A crystal with a minimum direct gap of 1.77 eV, within 0.10 eV, is sought among 12 crystals of space group I-4m2. One candidate at a time is calculated with LDA in VASP 6.6.1. The volume per atom of each candidate is known from earlier calculations. The values are listed below.

```json
[
  {"candidate": "Cd4SnSeS4", "volume per atom (Å³)": 26.197},
  {"candidate": "SiGe2", "volume per atom (Å³)": 21.581},
  {"candidate": "HfTiGe2O8", "volume per atom (Å³)": 10.902},
  {"candidate": "TaAlSi2O8", "volume per atom (Å³)": 9.559},
  {"candidate": "LuTaSi2O8", "volume per atom (Å³)": 10.609},
  {"candidate": "Zn4CdTe5", "volume per atom (Å³)": 28.225},
  {"candidate": "ZrHfGe2O8", "volume per atom (Å³)": 11.378},
  {"candidate": "Zn5TeS4", "volume per atom (Å³)": 20.191},
  {"candidate": "TaNbAl2O8", "volume per atom (Å³)": 10.399},
  {"candidate": "LaNbSiGeO8", "volume per atom (Å³)": 11.916},
  {"candidate": "Si5Sn", "volume per atom (Å³)": 21.911},
  {"candidate": "LiLaNb2O7", "volume per atom (Å³)": 12.800}
]
```

Earlier results are available for crystals of space group I-4m2. They show that the minimum direct gap mostly falls as the volume per atom rises, so a larger volume per atom points to a smaller minimum direct gap. This guides the selection.

For LaNbSiGeO8, the first candidate, the minimum direct gap is 2.72 eV. Since the value is too high, LiLaNb2O7 is taken next for its larger volume per atom of 12.800 Å³. The result is 1.75 eV. The target is met by LiLaNb2O7, at 1.75 eV. In total, two runs were made.